Determination of the pressure that yields a prescribed Young's modulus in AlN (wurtzite)

The pressure at which the Young's modulus of AlN (wurtzite) reaches 305.0 GPa, within 0.5 GPa, is sought here by calculations with PBEsol in VASP. The settings considered here are restricted to 0, 5, 10, 15 and 20 GPa.

Starting at 0 GPa, the calculation gives 300.1 GPa. The first calculation used the setting at one end of the range and gave a value below the target. The search was accordingly restricted to the remaining side, where 5 GPa yielded 304.9 GPa. The target is thus reached within the tolerance, and the search was completed after two runs.